The task is to pick out, among 10 rhenium-doped crystals, one with a substitution energy of 5.34 eV, within 0.20 eV. Each candidate is calculated in turn with HSE06 in the unnamed plane-wave code.

For every candidate, the distance to the site's neighbours is known from previous calculations, as the following table shows.

| candidate | crystal structure | defect | mean distance to neighbours (Å) |
|---|---|---|---|
| W2B | I4/mcm | Re-doped, cell of 24 atoms | 2.746 |
| PtSi | Pnma | Re-doped, cell of 32 atoms | 2.638 |
| Pd | fcc | Re-doped, cell of 27 atoms | 2.698 |
| Cu2ZnSnSe4 | I-42m | Re-doped, cell of 40 atoms | 2.386 |
| AlRu | CsCl type | Re-doped, cell of 32 atoms | 2.552 |
| Nb3Mo13 | Pm-3m | Re-doped, cell of 32 atoms | 2.720 |
| GeTe | R3m | Re-doped, cell of 54 atoms | 2.775 |
| NbN | NiAs type | Re-doped, cell of 36 atoms | 2.140 |
| ZrO2 | P4_2/nmc | Re-doped, cell of 48 atoms | 1.990 |
| MnAl12 | Im-3 | Re-doped, cell of 52 atoms | 2.697 |

In earlier calculations on rhenium-doped crystals, a larger distance to the site's neighbours has mostly been accompanied by a lower substitution energy, which gives the search a sensible direction.

The calculation begins with Re-doped Nb3Mo13 and returns -0.23 eV. That is too low, so the next candidate should have a smaller distance to the site's neighbours: Re-doped NbN, with 2.140 Å. It gives 3.84 eV. The result falls short, which calls for a crystal with a smaller distance to the site's neighbours. The choice falls on Re-doped ZrO2, at 1.990 Å, and the calculation gives 8.27 eV. After three runs, the search ends without a match. Judging by the results gathered so far and the rule that steered the search, the crystal we are looking for should have its distance to the site's neighbours somewhere between 1.990 Å and 2.140 Å, yet none of the candidates still untried falls in that window. The nearest result came from Re-doped NbN, at 3.84 eV.